Goal: a shear modulus of 52 GPa, within 1 GPa, among 9 crystals of space group Cm. Candidates are run singly with PET-OMAD-S in UPET 0.3.1. Earlier calculations provide the following mean nearest-neighbour distances for the candidates.

```
candidate,mean nearest-neighbour distance (Å)
In3B3As2P4,2.1246
InB2Bi2As,2.2787
Al5BP6,2.2352
Al3In3As5P,2.4767
Ba2Mg4SbAs3,2.8338
Al2Ga3BP6,2.1902
Zr2AlWN4,2.0713
YAlInN3,2.0232
Al4AsP3,2.3761
```

For crystals of space group Cm, earlier results link a larger mean nearest-neighbour distance to a lower shear modulus in most cases. This trend guides which candidate comes next.

The search starts with Ba2Mg4SbAs3: shear modulus is 29 GPa.

Al3In3As5P follows, chosen for its smaller mean nearest-neighbour distance of 2.4767 Å. Result: 30 GPa.

The value is too low. Al5BP6, whose mean nearest-neighbour distance is smaller at 2.2352 Å, gives 47 GPa.

The last two results, joined by a straight line, point to a mean nearest-neighbour distance of about 2.1642 Å. Next is Al2Ga3BP6 (2.1902 Å): 52 GPa.

This is close enough to 52 GPa. The crystal sought has been found after four runs.